### NiAgAsCl (R3m): determination of the biaxial strain in the (0001) plane that yields a target density

It is to be determined at which biaxial strain in the (0001) plane the density of NiAgAsCl (R3m) reaches 6.391 g/cm³, within 0.009 g/cm³. This is answered by calculations with PBEsol in SIESTA. The available settings are limited to -0.8, 0, +0.8 and +1.6 %, and no runs are possible at other values.

A first calculation at 0 % yields 6.501 g/cm³. Because stretching a crystal usually lowers its density and the current value is too high, +0.8 % is chosen for the next run. It yields 6.443 g/cm³. A straight line through the last two runs reaches the target at about +1.52 %. The nearest available setting, +1.6 %, is used next and gives 6.388 g/cm³. The target is thereby met within the tolerance, so no further runs are made.